Using TPSS in VASP 6.6.1, the formation energy was calculated for one candidate at a time, to find which of 10 crystals that contain sodium reaches -1.57 eV/atom, within 0.08 eV/atom.

Earlier calculations give the following values of volume per atom for the candidates.

```
candidate	structure	volume per atom (Å³)
Na4IBr3	Pm-3m	29.34
NaGeI3	cubic perovskite	39.93
Na4I3Br	Pm-3m	33.09
Na2Mg2SbP	P4mm	24.71
Rb2NaAlF6	Fm-3m	14.93
Na2MgPb	P6_3/mmc	29.26
NaLiTa2S6	Cmmm	20.44
NaLiCl2	P4/mmm	20.19
NaLiTa2Se6	Cmmm	23.58
NaLiTa2O6	Cmmm	11.85
```

Among crystals that contain sodium, a larger volume per atom has mostly gone with a higher formation energy in earlier results, and the search uses this. The search begins with NaGeI3, which gives -0.67 eV/atom. Since the value is too high, the next candidate should have a smaller volume per atom. That is Na4I3Br, at 33.09 Å³, and it yields -1.46 eV/atom. A linear estimate from the last two results points to a volume per atom near 32.14 Å³. The closest remaining candidate is Na4IBr3, at 29.34 Å³, which yields -1.59 eV/atom. The search is finished: this is the crystal that was sought, found after three runs.